Our question concerns NiMoP2 (P6_3/mmc): which strain along [0001] under uniaxial stress yields a mean nearest-neighbour distance of 2.352 Å within 0.001 Å? We proceed by running PBE calculations in the unnamed plane-wave code. Calculations are available only at -1.2, 0, +1.2 and +2.4 %, so the answer has to be one of these settings.

Starting at 0 %, we find 2.348 Å.

With the value too low, the relevant fact is that stretching a crystal usually moves its atoms apart. Accordingly the next run uses +1.2 %, giving 2.352 Å. The result is therefore acceptable and no further runs are needed.